The volume per atom of ScNbN2O (Cmmm) should come to 16.547 Å³, within 0.007 Å³. The question is which strain along [010] under uniaxial stress achieves this, and PBE calculations in VASP settle it. Runs were possible at a fixed set of values, namely -1, 0, +1 and +2 %.

The search begins at 0 %, which gives 16.507 Å³. So far the value is too low. Physics tells us that stretching a crystal usually gives it more volume. That points the search toward +1 %. The run there gives 16.551 Å³. That counts as a match for 16.547 Å³. The search stops after two runs.